From a pool of 12 crystals that contain scandium, one candidate at a time is calculated with LDA in VASP, with the goal of finding a band gap of 1.19 eV to within 0.20 eV.

Earlier calculations provide the mean nearest-neighbour distance for every candidate, as summarised in the following table.

| candidate | mean nearest-neighbour distance (Å) |
|---|---|
| ScGaN2 (C2/m) | 2.1164 |
| Sc2AlN3 (Immm) | 2.1108 |
| Lu2ScAlO6 (P-6m2) | 1.9757 |
| MgSc2S4 (spinel) | 2.4508 |
| La3Sc (P6_3/mmc) | 3.4187 |
| ScZrPb2 (Pmmm) | 3.0059 |
| LaSc3B (Pm-3m) | 2.5681 |
| CuScO2 (P4/mmm) | 2.0028 |
| Sc2Si2O7 (C2/m) | 1.7049 |
| Sc2AlGa3N6 (C2/m) | 2.0747 |
| La2ScAlO6 (C2/m) | 2.0032 |
| La2ScHf (Pmm2) | 3.1968 |

Previous results for crystals that contain scandium reveal an inverse correlation: those with a larger mean nearest-neighbour distance mostly exhibit a smaller band gap. This informs the order of evaluation. For the first candidate, Lu2ScAlO6, the calculated band gap is 2.99 eV. With the value too high, a larger mean nearest-neighbour distance is sought, and LaSc3B (2.5681 Å) is selected. It returns 0.00 eV. The last two results, joined by a straight line, point to a mean nearest-neighbour distance of about 2.3323 Å. Among the candidates left, MgSc2S4 is nearest, with 2.4508 Å, and gives 1.33 eV. The target is reproduced within the tolerance, and this crystal is accordingly selected.